### Selecting among crystals that contain zirconium by density

The aim is to find, among 12 crystals that contain zirconium, a crystal whose density comes to 7.080 g/cm³ within 0.100 g/cm³. The density of one candidate at a time is calculated with MACE-MPA-0 in MACE 0.3.16.

Before any calculation of the target property, the mean atomic mass of every candidate was already available, as listed below.

| candidate | structure | mean atomic mass (u) |
|---|---|---|
| BaCaZrNbO6 | Amm2 | 45.75 |
| Zr2HfC3 | I4/mmm | 66.16 |
| Zr6VTe2 | P-62m | 94.83 |
| Ba3Zr2S7 | I4/mmm | 68.24 |
| ZrTe | rock salt | 109.41 |
| LiZr2Hf | Pmm2 | 91.97 |
| ZrTaSiGe | Pmmm | 93.22 |
| Ba2Sc4ZrNbO12 | Pm | 41.53 |
| ZrZn2 | cubic Laves | 73.99 |
| ScZrAg3Hg3 | Pm | 132.69 |
| BaSrZrTiO6 | Pmmm | 46.00 |
| ZrNi4Cu | F-43m | 64.92 |

Earlier results for crystals that contain zirconium show that those with a higher mean atomic mass mostly have a higher density, and this guided the choice of candidates.

1. The search begins with Zr6VTe2, and the calculation gives 7.326 g/cm³.
2. To bring the value down, the search turns to LiZr2Hf, which has a lower mean atomic mass of 91.97 u. Its result is 7.094 g/cm³.

This crystal is the one that was looked for, and the search stopped here.